From 16 crystals that contain aluminium, find one with a formation energy of −1.001 eV/atom, to within 0.100 eV/atom. Candidates are calculated singly with r2SCAN in VASP.

From earlier calculations, the candidates have the mean nearest-neighbour distances shown in the table.

| candidate | structure | mean nearest-neighbour distance (Å) |
|---|---|---|
| Al3Cu2Ag2 | I4mm | 2.5883 |
| Al4GaAs3N2 | I-4m2 | 2.2138 |
| Sc3AlGa4As8 | Pm | 2.4894 |
| TiNbAl5Mo | P4/mmm | 2.7675 |
| AlCu3 | Pmmm | 2.5307 |
| AlIn3Ag4Te8 | C2 | 2.7483 |
| Sc3Al3GaB5N12 | P31m | 1.7002 |
| GaAlN2 | Cm | 1.9019 |
| AlGa2N3 | Cmc2_1 | 1.9054 |
| Al3Ga6InSb2P12 | C2 | 2.3813 |
| ZnAl4As4S | R3m | 2.4013 |
| KAlF4 | I-4m2 | 1.8661 |
| AlCdAgTe3 | Cm | 2.6764 |
| TiTaAl3Co3 | R-3m | 2.6342 |
| AlBiO3 | P6_3/mmc | 1.9633 |
| LaScAl2O6 | R32 | 1.9619 |

Earlier results for crystals that contain aluminium show that those with a larger mean nearest-neighbour distance mostly have a higher formation energy. This guides the choice of the next candidate. First comes TiTaAl3Co3. Its formation energy is −0.204 eV/atom. Above the target: a smaller mean nearest-neighbour distance is needed, and Al3Ga6InSb2P12, at 2.3813 Å, gives −0.313 eV/atom. That is too high, so a crystal with a smaller mean nearest-neighbour distance comes next: Al4GaAs3N2, with a mean nearest-neighbour distance of 2.2138 Å. It gives −0.557 eV/atom. Next comes AlGa2N3, whose mean nearest-neighbour distance of 1.9054 Å is nearest to 1.9090 Å, where a straight line through the last two results reaches the target. It gives −1.016 eV/atom. Since this result meets the target within the tolerance, this crystal is the answer.